**Locating the pressure at which MgCu4Sn (F-43m) attains a target mean nearest-neighbour distance**

At which pressure does MgCu4Sn (F-43m) attain a mean nearest-neighbour distance of 2.582 Å (tolerance 0.005 Å)? This is addressed with PBE calculations performed in VASP 6.6.1. Calculations are available only at the following settings: 0, 4, 8 and 16 GPa.

An initial run at 0 GPa gives 2.643 Å. It is known that pressure usually brings the atoms closer together. As the value so far is too high, the search moves to 4 GPa, which gives 2.611 Å. A linear fit to the two most recent results places the target near 7.6 GPa. At 8 GPa, the nearest setting available, the result is 2.584 Å. As this is within tolerance of the target value, no further runs are needed.